At which share of Se replaced by Te does the formation energy of Pt2SnSe4S2 (single layer) come to -0.2985 eV/atom, within 0.0050 eV/atom? Calculations with LDA in GPAW 26.7.0 are used to answer this. The available settings are limited to 0, 25, 50, 75 and 100 %.

A first run at 25 % yields -0.3747 eV/atom. Since the result is too low and the direction of change is unknown from one point, a run at 0 % is added. It yields -0.4060 eV/atom. A straight line through the last two runs reaches the target at about 86 %. The nearest available setting is 75 %, which gives -0.3238 eV/atom. Fitting a straight line to the last two results puts the target near 98 %. The run is made at 100 %, the nearest available setting, giving -0.3005 eV/atom. With this result the target of -0.2985 eV/atom is met within the tolerance, after four runs in total.